## Finding the strain along [100] under uniaxial stress that gives NbAlO4 (C2/m) a chosen density

The question is at which strain along [100] under uniaxial stress the density of NbAlO4 (C2/m) reaches 4.232 g/cm³, within 0.004 g/cm³. Calculations with LAK in VASP 6.6.1 answer it. Values can be obtained at -2.4, -1.2, 0, +1.2 and +2.4 %, but not in between.

Starting at 0 %, the value is 4.274 g/cm³.

So far the value is too high. It is known that stretching a crystal usually lowers its density. The search therefore moves to +2.4 %, which gives 4.231 g/cm³. The result is close enough to the target. The search took two runs.